For B2SbAs (R3m), the strain along [0001] under uniaxial stress that gives a mean nearest-neighbour distance of 2.143 Å, within 0.002 Å, is sought with PBE calculations in CP2K. Runs can be made at -2, -1, 0, +1 and +2 % and at no other settings.

Starting at 0 % gives 2.140 Å. It is known that stretching a crystal usually moves its atoms apart. With the current value too low, the next setting is +1 %, giving 2.148 Å. Neither 0 % nor +1 % gives a result within tolerance of the target, 2.143 Å, although the target lies between their results. The nearer one is 0 % (2.140 Å). By a straight line between the two, the target would be reached at about +0.4 %.